In this part we want to find which of 9 crystals of space group P6_3/mmc has a maximum atomic spin moment of 2.71 μB, within 0.08 μB. The maximum atomic spin moment is calculated for one candidate at a time with PBE+U in VASP 6.6.1.

We start from the volumes per atom of the candidates, which were calculated before:

```
candidate   volume per atom (Å³)
Eu3Al3Ga2                  24.76
Sr3VIr2O9                  12.80
Ba3V2MnO9                  13.82
Rb3Mn2FeF9                 16.40
Ba3VCr2O9                  13.11
K3Mn2FeF9                  15.77
AlGaCo4O7                  11.37
Cs3Mn2FeF9                 17.47
K3FeSi2O7                  14.18
```

For crystals of space group P6_3/mmc, a larger volume per atom usually goes along with a larger maximum atomic spin moment, based on earlier results. This helped us choose the next candidate. For Ba3V2MnO9, our first candidate, we get a maximum atomic spin moment of 4.55 μB. The result is too high. AlGaCo4O7, with a volume per atom of 11.37 Å³, is a candidate with a smaller volume per atom, and it gives 2.67 μB. Since this is within the tolerance of the target, we can stop here.